Determination of the pressure that sets the density of Ta5NbRu6 (C2/m)

The aim is to find the pressure at which Ta5NbRu6 (C2/m) has a density of 14.111 g/cm³, within 0.020 g/cm³. The density is calculated with r2SCAN in VASP. The available settings are restricted to 0, 2, 4 and 6 GPa.

The first run, at 0 GPa, gives 14.006 g/cm³.

The current value is too low. Since pressure raises the density, the next run moves to 2 GPa, which gives 14.114 g/cm³.

The value is within the tolerance. The search ends.